For Al2CS (R3m), the thickness of a film with (11-20) faces was sought at which the surface energy equalled 1.204 J/m² to within 0.007 J/m². The runs used PBE in CP2K. Only the settings 5.2, 6.9, 8.6 and 10.4 Å were available for the runs.

The search began at 8.6 Å, which gave 1.220 J/m². Being too high, the first result alone did not indicate which way to move. A second run at 10.4 Å gave 1.202 J/m². This was within the tolerance of the target, and the search ended after two runs.